**PI5 (P4/nmm): finding the pressure for a given mean nearest-neighbour distance**

Which pressure gives PI5 (P4/nmm) a mean nearest-neighbour distance of 2.58 Å, within 0.01 Å? Runs with rev-vdW-DF2 in Quantum ESPRESSO settle this. The runs are restricted to 0, 2, 4 and 8 GPa, and no other settings are available.

We start at 0 GPa and obtain 2.63 Å. At present the value is too high. It is known that pressure usually brings the atoms closer together, so the search moves to 4 GPa. This gives 2.58 Å. The result agrees with the target of 2.58 Å within the tolerance, so no further runs are needed.